Using PBEsol in SIESTA, we work through 9 crystals that contain indium, one at a time, in search of a degree of spin polarisation near the Fermi level of 18.69 % within 3.00 %. The calculations start from crystal structures relaxed with PBE. Each candidate comes with a known mean atomic mass, collected in the table below.

```
candidate  structure  mean atomic mass (u)
VInSi2S2        P4mm                  47.7
In2CuSnO6      P-6m2                  50.8
InCo2Sb         P2_1                  88.6
InCoNi      P6_3/mmc                  77.5
GaInCuO4         R3m                  44.6
TiIn         WC type                  81.3
InCoAgSb      Pmn2_1                 100.8
Li2VInO4        P2/m                  30.5
TiIn3N4        Pm-3m                  56.0
```

Among crystals that contain indium, a higher mean atomic mass mostly goes with a lower degree of spin polarisation near the Fermi level, according to earlier results. The search uses this to pick the next candidate. The first candidate is TiIn3N4, and its degree of spin polarisation near the Fermi level comes out as 80.48 %. We continue with InCoAgSb, whose mean atomic mass is higher at 100.8 u, because the last result is too high. This yields 18.73 %. The result matches the target within the tolerance, which identifies this crystal as the one sought.